The task is to find the strain along [001] under uniaxial stress that brings the volume per atom of V5SiB2 (I4/mcm) to 11.29 Å³, within 0.01 Å³, using MACE-MPA-0 in MACE. Before guessing, remember that the setting can only be -2, -1, 0, +1 and +2 %, because those are the runs we are able to do.

Starting with +1 %, the result is 11.42 Å³. We are too high at this point. The physics helps here: stretching a crystal usually gives it more volume. So we move to 0 %, and that gives 11.36 Å³. Drawing a straight line through these two points, the target falls at roughly -1.2 %. We go to -1 %, the closest setting we can use, and get 11.31 Å³. The last step helped, but only partly, so we push on to -2 % and get 11.25 Å³. So the search ends without a hit. -2 % and -1 % are neighbours, and 11.29 Å³ falls between their results, but neither is within the tolerance. The closer one is -1 %, at 11.31 Å³. A straight line between the two reaches 11.29 Å³ at about -1.3 %.